To find a crystal with a bulk modulus of 58.9 GPa within 3.0 GPa among 13 crystals that contain indium, candidates are calculated one after another with SevenNet-l3i5 in SevenNet.

Earlier calculations give the mean nearest-neighbour distance of each candidate, listed in the table below.

```
candidate    structure  mean nearest-neighbour distance (Å)
RbIn6Ni4         P-6m2                                 2.69
Li2GaInO4       C222_1                                 1.92
AlIn4SbAs4          Cm                                 2.62
AlGaIn2O4        P-3m1                                 2.07
LiMg2In2Ni3      P-4m2                                 2.69
In2AsP              Pm                                 2.61
AlGaIn2Sb4         R3m                                 2.75
In2Pb2O5          Ima2                                 2.19
MgZnIn4O8        F-43m                                 2.10
InAs          wurtzite                                 2.67
Al3GaInAs5          Cm                                 2.50
In5As4N             Cm                                 2.49
InSb         rock salt                                 3.07
```

Within crystals that contain indium, those with a larger mean nearest-neighbour distance have mostly shown a lower bulk modulus in earlier results, and the selection follows this rule. In2AsP comes first and gives 52.0 GPa. The value is too low, which points to a smaller mean nearest-neighbour distance. The next candidate, Al3GaInAs5 at 2.50 Å, gives 60.1 GPa. This is the crystal that matches 58.9 GPa, found after two runs.